Which of 10 films with (10-11) faces has a minimum direct gap of 1.4 eV, to within 0.1 eV? We calculate the minimum direct gap with PBE in VASP, one candidate at a time. Earlier calculations give the following values of mean nearest-neighbour distance for the candidates.

```json
[
  {"candidate": "Ga2O3(10-11)", "crystal structure": "R-3c", "film": "6.3 Å", "mean nearest-neighbour distance (Å)": 1.89},
  {"candidate": "In2O3(10-11)", "crystal structure": "R-3c", "film": "4.6 Å", "mean nearest-neighbour distance (Å)": 2.09},
  {"candidate": "CaZn2Sb2(10-11)", "crystal structure": "P-3m1", "film": "6.9 Å", "mean nearest-neighbour distance (Å)": 2.75},
  {"candidate": "BaMg2Sb2(10-11)", "crystal structure": "P-3m1", "film": "11.2 Å", "mean nearest-neighbour distance (Å)": 2.95},
  {"candidate": "ZnSnO3(10-11)", "crystal structure": "R-3", "film": "8.8 Å", "mean nearest-neighbour distance (Å)": 2.01},
  {"candidate": "CaZn2As2(10-11)", "crystal structure": "P-3m1", "film": "12.9 Å", "mean nearest-neighbour distance (Å)": 2.59},
  {"candidate": "Rb2O(10-11)", "crystal structure": "R-3m", "film": "10.9 Å", "mean nearest-neighbour distance (Å)": 2.72},
  {"candidate": "BaAg2S2(10-11)", "crystal structure": "P-3m1", "film": "13.5 Å", "mean nearest-neighbour distance (Å)": 2.65},
  {"candidate": "Li2SnN2(10-11)", "crystal structure": "P-3m1", "film": "7.6 Å", "mean nearest-neighbour distance (Å)": 2.12},
  {"candidate": "LiNbO3(10-11)", "crystal structure": "R-3", "film": "8.7 Å", "mean nearest-neighbour distance (Å)": 1.89}
]
```

For films with (10-11) faces, earlier results suggest that mean nearest-neighbour distance and minimum direct gap mostly move in opposite directions. A candidate with a larger mean nearest-neighbour distance is therefore likely to have a smaller minimum direct gap, and we choose accordingly.

1. Starting with CaZn2As2(10-11), we obtain 0.7 eV.
2. We fall short of the target, so the next candidate is Li2SnN2(10-11), with a smaller mean nearest-neighbour distance of 2.12 Å. Its result is 1.4 eV.

This value is within the tolerance, so this crystal is the one we wanted.